We want to find the biaxial strain in the (11-20) plane at which Zn6Hg2SeS7 (P3m1) has a density of 5.03 g/cm³, to within 0.01 g/cm³, using PBE in GPAW. Because runs can only be done at -2, -1, 0, +1 and +2 %, the question has to be settled at one of these settings.

At 0 %, the first calculation yields 5.15 g/cm³. Our current value is too high. Physics points the way here: stretching a crystal usually lowers its density. Following that, we moved to +1 % and obtained 5.09 g/cm³. Fitting a straight line through the two most recent results gives about +2.0 %, and the nearest setting, +2 %, yields 5.03 g/cm³. This meets the tolerance, and the search is finished.